To find the strain along [010] under uniaxial stress that brings the density of Li2ScTaS4 (P2/m) to 4.475 g/cm³ (within 0.008 g/cm³), I ran a series of PBE calculations with VASP. Only the following settings are available for the runs: -3, -1.5, 0, +1.5 and +3 %.

The run at 0 % is the starting point, and it yields 4.519 g/cm³.

The value so far is too high. Since stretching a crystal usually lowers its density, the next setting to try is +3 %, and that gives 4.441 g/cm³.

Drawing a straight line through the last two points puts the target near +1.7 %. The closest setting I can use is +1.5 %, and it gives 4.480 g/cm³.

That meets the target within the tolerance, and the search ends here.